This workflow searches for the shear strain between [001] and [100] that brings the mean nearest-neighbour distance of CoNiSiGe (Pmc2_1) to 2.2564 Å (tolerance 0.0004 Å). Each run is an LDA calculation in GPAW 26.7.0. Calculations can be carried out only at 0, +1.8, +3.6 and +5.4 %, so any answer is restricted to these settings.

Starting at 0 % gives a value of 2.2616 Å. The first run used a setting at the end of the available range, and its result was too high. Only settings on one side therefore remain, and the next to try is +1.8 %, which gives 2.2597 Å. A linear estimate from the last two results puts the target at roughly +4.9 %, so the next run is at +5.4 %. It gives 2.2526 Å. The last two runs, joined by a straight line, point to about +3.5 %. Running at the nearest available setting, +3.6 %, gives 2.2563 Å. The value of 2.2563 Å at +3.6 % is within tolerance, so the search is complete after four runs.